In this example, the question is which of 12 crystals of space group P-3m1 has a volume per atom of 13.4 Å³, within 0.1 Å³. We calculate the volume per atom for one candidate at a time, using EAM in LAMMPS.

To guide the choice, the table below gives the known mean atomic mass for every candidate.

| candidate | mean atomic mass (u) |
|---|---|
| Fe3Co2Pd | 65 |
| Fe3Co2Ni | 57 |
| CoNi2 | 59 |
| AlCu3 | 54 |
| Pd2Pt | 136 |
| FePd | 81 |
| Co2NiCu3 | 61 |
| Fe3Co2Pt | 80 |
| AgAu2 | 167 |
| NiCu5 | 63 |
| CoAg | 83 |
| FePt5 | 172 |

Since earlier results for crystals of space group P-3m1 show that a higher mean atomic mass mostly comes with a larger volume per atom, the mean atomic mass gives us a hint about where to look.

The first candidate is NiCu5, and its volume per atom comes out as 11.7 Å³.

Because the result is too low, we choose CoAg, whose mean atomic mass of 83 u is higher. Its result is 14.3 Å³.

A straight line through the last two results puts the target at a mean atomic mass of about 76 u. Among the crystals left, Fe3Co2Pt comes nearest (80 u), and it gives 11.5 Å³.

That falls short, so the next candidate is FePd, with a higher mean atomic mass of 81 u. Its result is 13.4 Å³.

Here we have found the crystal we wanted, after four runs.